**Choice of biaxial strain in the (11-20) plane for a target strain normal to the plane in GaAs (wurtzite)**

Task: find the biaxial strain in the (11-20) plane that brings the strain normal to the plane of GaAs (wurtzite) to −1.4 % (tolerance 0.2 %). Method: r2SCAN, program: VASP. The set of settings for which results can be obtained is limited to -3, -1.5, +1.5 and +3 %.

Starting at −3 % gives 1.9 %.
The value so far is too high. Since a crystal that is stretched in a plane usually gets thinner across it, the next run uses +1.5 %. It gives −0.7 %.
The linear estimate from the last two runs is about +2.7 %. The next run is at the nearest setting, +3 %, and gives −1.3 %.
The tolerance is met, so no further run is needed.

For reference, the runs are tabulated here in the order in which they were carried out.

<table>
<tr><th>strain (%)</th><th>normal strain (%)</th></tr>
<tr><td>−3</td><td>1.9</td></tr>
<tr><td>1.5</td><td>−0.7</td></tr>
<tr><td>3</td><td>−1.3</td></tr>
</table>